We want the shear strain between [001] and [010] that brings the mean nearest-neighbour distance of Pt2Mo (Immm) to 2.7075 Å, give or take 0.0006 Å. Calculations with PBEsol, run in VASP 6.6.1, are used to find it. Runs can only be done at 0, +1.5, +3 and +4.5 %. Nothing in between is available.

First run at 0 %: 2.7153 Å. Value too high on the first run, at the limit of the range. With only one side left to try, +3 % is the obvious next step. It returns 2.7077 Å. This meets the target of 2.7075 Å to within the tolerance, and the search ends.